We looked for the strain along [100] under uniaxial stress that brings the density of Ti2CN (P4/mmm) to 5.11 g/cm³ (tolerance 0.01 g/cm³), calculating with r2SCAN in the unnamed plane-wave code. Only -1, 0, +1 and +2 % can be used as settings for the runs.

Starting at 0 %, we obtain 5.17 g/cm³. So far the result is too high, and stretching a crystal usually lowers its density. That points to +1 %, which gives 5.14 g/cm³. The last two points, joined by a straight line, meet the target at about +2.0 %. We used +2 %, the nearest setting, which gives 5.11 g/cm³. That meets the tolerance, and the search finishes after three runs.

The runs described above are listed below in the order in which they were carried out.

```
strain (%),density (g/cm³)
0,5.17
1,5.14
2,5.11
```